This search asks which of 11 crystals that contain sodium reaches an effective electron mass of 0.50 mₑ, within 0.04 mₑ. We use LDA in SIESTA and calculate one candidate at a time. The structures themselves come from an earlier relaxation with PBE, not from the method used for the properties.

We begin with what earlier calculations tell us: the band gap of every candidate, shown in the table below.

```
candidate	structure	band gap (eV)
NaLiTa2O6	R3	3.142
NaLi7B4O10	P1	4.280
Na2In2GeS6	Cc	2.059
Na6TaNbO16	C2	2.416
Na2Li2B2O5	P1	3.875
NaLi7O4	R-3m	2.176
Na2TaNbO6	R3	2.541
Na4B2O5	C2/c	3.487
NaLiTaNbO6	R3	3.069
NaLiAg2Te2	P-3m1	0.419
Na2O	Pnma	1.653
```

For crystals that contain sodium, earlier results show that the band gap and the effective electron mass mostly rise together, so that a larger band gap goes with a larger effective electron mass. We used this trend to pick the next candidate.

First we calculate Na2TaNbO6, which gives 0.69 mₑ. The result is above the target. Following the rule of thumb, we turn to a smaller band gap and try Na2In2GeS6 (2.059 eV), which gives 0.27 mₑ. From a linear estimate based on the last two results, a band gap of about 2.323 eV should reach the target. The best match left is Na6TaNbO16, at 2.416 eV, which gives 1.57 mₑ. If the result changes linearly with the band gap through the last two points, the target lies at about 2.122 eV. We therefore take NaLi7O4, whose band gap of 2.176 eV is the closest left, and get 0.48 mₑ. So this is the crystal that was sought, and the search ends at this point.